The formation energy of crystals that contain calcium and a search for a target value

Here the question is which of 13 crystals that contain calcium has a formation energy of −1.5863 eV/atom, within 0.0800 eV/atom. To answer it, I calculate the formation energy with PBEsol in VASP, one crystal at a time. Earlier calculations give the volume per atom of each candidate, listed in the table below.

| candidate | structure | volume per atom (Å³) |
|---|---|---|
| CaCoNiSb2 | I-4m2 | 19.7 |
| CaTeO4 | P6_222 | 18.3 |
| CaCdSn2P4 | I-4 | 26.8 |
| CaCeSbO | P4/nmm | 22.8 |
| CaCd3Si | P4/nmm | 22.6 |
| CaAuAs | P6_3mc | 21.7 |
| Sr3Ca3ZnAu2Hg | Amm2 | 30.0 |
| CaZrTiPbO6 | P4mm | 13.0 |
| Ca2ZnAg | Amm2 | 25.7 |
| CaPbO3 | cubic perovskite | 14.8 |
| CaGe2O5 | C2/c | 11.4 |
| CaFeO3 | cubic perovskite | 10.4 |
| Ca2In2O5 | Ima2 | 14.1 |

Within crystals that contain calcium, the earlier data show that a larger volume per atom usually means a higher formation energy. This guides which crystal I look at next.

The first candidate is CaCoNiSb2. Its formation energy comes out as −0.4102 eV/atom. Too high, so the next candidate should have a smaller volume per atom. I pick CaZrTiPbO6, with 13.0 Å³, which gives −2.8740 eV/atom. The linear estimate from the last two results is a volume per atom of about 16.5 Å³. Among the remaining crystals, CaPbO3 with 14.8 Å³ is nearest, and its result is −1.5401 eV/atom. This candidate is the one I wanted, found after three runs.